Problem: which of 14 crystals that contain yttrium has a Debye temperature of 474.29 K, within 20.00 K? We calculate the Debye temperature one candidate at a time, with PBEsol in VASP 6.6.1. The table below gives the known mean atomic mass of every candidate.

```
candidate     structure  mean atomic mass (u)
YIn3         Cu3Au type                   108
Na2YTe2F           Cmmm                    68
Y3ScP4            Pm-3m                    54
YScAl2N4            R3m                    30
Y2C3N6             C2/m                    27
LiYS2              R-3m                    40
YCd3              Fm-3m                   107
YTaO4              P2_1                    56
YSc4N5             I4/m                    34
YCdPb      half-Heusler                   136
YbYAl2O6          P-3m1                    41
Y4CdHg3           Im-3m                   134
LuYPt2Sb2         P-4m2                   150
YAlO3              P3m1                    33
```

Earlier results give us a guide for crystals that contain yttrium. In them, the mean atomic mass and the Debye temperature mostly move in opposite directions. So a higher mean atomic mass points to a lower Debye temperature.

1. Step 1: calculate YCdPb. The result is 103.50 K.
2. The last result lies below the target. We pick YTaO4, since its mean atomic mass of 56 u is lower. Its result is 487.28 K.

The value matches the target within the tolerance. This crystal is the one sought, found after two runs.